**Searching over the biaxial strain in the (111) plane for a target density in Sn (diamond)**

Our question concerns Sn (diamond): for which biaxial strain in the (111) plane is its density equal to 5.56 g/cm³, within a tolerance of 0.01 g/cm³? We answer it by calculation, using MACE 0.3.16 with MACE-MPA-0. Only the settings -1, -0.5, 0, +0.5 and +1 % are available for the calculations.

The first run, at 0 %, gives 5.51 g/cm³.

Our result is too low, and we use what is known to decide the next step. As stretching a crystal usually lowers its density, the appropriate setting is −1 %. With it we obtain 5.56 g/cm³. With this result the target is met within the tolerance. In total the search required two runs.